Goal: find which of 10 crystals of space group P3m1 that contain nitrogen comes to a bulk modulus of 241 GPa, within 10 GPa. I ran MACE-MPA-0 in MACE, one candidate after another. For each candidate, the formation energy from earlier calculations is as follows.

```
candidate  formation energy (eV/atom)
AlIn5PN5                       −0.115
NbVN                           −0.838
HfCr2WN4                       −0.583
AlGa2AsN2                      −0.486
Ti2TaCN2                       −0.983
InBPN                          −0.100
Ti2CrCN2                       −1.148
Ta3Nb5N8                       −1.092
MgGeAsN                        −0.404
TiNbW3N5                       −0.692
```

For crystals of space group P3m1 that contain nitrogen, earlier results point to a pattern: a higher formation energy usually comes with a lower bulk modulus. That is what I went by here.

I began with AlGa2AsN2 and got 96 GPa.

Since the result is below the target, I picked Ti2TaCN2, with a lower formation energy of −0.983 eV/atom. Its result is 277 GPa.

From a linear estimate over the last two runs, the formation energy should be about −0.884 eV/atom. The closest remaining candidate is NbVN at −0.838 eV/atom, which gives 234 GPa.

This is the crystal I was looking for, so the search ends here.